At which strain along [001] under uniaxial stress does the density of WS2 (P2_1/c) come to 8.40 g/cm³, within 0.01 g/cm³? We answer this with AM05 calculations in SIESTA 5.4.2. Runs are available at -3, -2, -1 and 0 % and at no other setting.

The search begins at -1 %, which gives 8.28 g/cm³.

It is known that stretching a crystal usually lowers its density. As the present result is too low, the search continues with -3 % and finds 8.40 g/cm³. The value is close enough to the target, so the search concludes after two runs.